For Al3InAs2P2 (Pmm2), a band gap of 1.54 eV is targeted, with a tolerance of 0.01 eV. The strain along [100] under uniaxial stress is varied, and each setting is calculated with r2SCAN in VASP 6.6.1. The available runs cover the settings -1.6, -0.8, 0, +0.8 and +1.6 %. No other setting can be run.

Starting at 0 %, the calculation returns 1.47 eV. The value falls short of the target. A second setting, −0.8 %, is tried to see how the result responds. It gives 1.39 eV. A linear estimate puts the target at roughly +0.70 %. The nearest setting, +0.8 %, gives 1.54 eV. The target was 1.54 eV, and this result lies within the tolerance. The search therefore ends.

All runs are collected in the following table. They appear in the order in which they were carried out.

| strain (%) | band gap (eV) |
|---|---|
| 0 | 1.47 |
| −0.8 | 1.39 |
| 0.8 | 1.54 |